## Screening crystals that contain arsenic for a chosen Debye temperature

Which of these 11 crystals that contain arsenic has a Debye temperature of 766.6 K? We accept anything within 20.0 K and check candidates one by one with PET-MAD-S 1.6 calculations in UPET.

Here is the mean atomic mass of each candidate, known before the search starts.

```
candidate          mean atomic mass (u)
Al2In4As5N (Cm)                    75.2
Al5SbAs2P2 (Imm2)                  46.8
Ga6Sb3As2P (Cm)                    80.4
B5As2P3 (C2)                       29.7
Al5As2P3 (R3m)                     37.8
Ga2InSb2As (Imm2)                  95.5
B5SbAsP3 (R3m)                     34.4
In7Sb2As4P (R3m)                   98.4
Al2GaAs2N (P3m1)                   47.9
CuGeAsSe (R3m)                     72.5
Zr4GeAs7 (Pm)                      80.2
```

To choose the next candidate, we lean on earlier results for crystals that contain arsenic, which show that those with a higher mean atomic mass mostly have a lower Debye temperature.

Starting with Ga6Sb3As2P, the Debye temperature is 292.4 K. As the result falls short of the target, B5As2P3, with a lower mean atomic mass of 29.7 u, is calculated next and gives 844.0 K. From the last two results, a straight line says we need a mean atomic mass of roughly 36.8 u. Among the remaining crystals, Al5As2P3 is nearest with 37.8 u. Its result is 463.1 K. A straight line through the last two results puts the target at a mean atomic mass of about 31.3 u. Of the crystals left, B5SbAsP3 comes closest with 34.4 u, and it gives 756.6 K. This is the one, so we stop the search here.